For SnPbTeSe (P4/mmm), the strain along [110] under uniaxial stress was sought at which the density equalled 7.596 g/cm³ to within 0.010 g/cm³. All runs used LDA in VASP 6.6.1. Runs were possible only at -2, -1, 0, +1 and +2 %.

The first run, at 0 %, gave 7.531 g/cm³. The last result was too low. The next setting, −1 %, was chosen on the side indicated by the fact that stretching a crystal usually lowers its density. It gave 7.601 g/cm³. The tolerance was met, and the search ended here.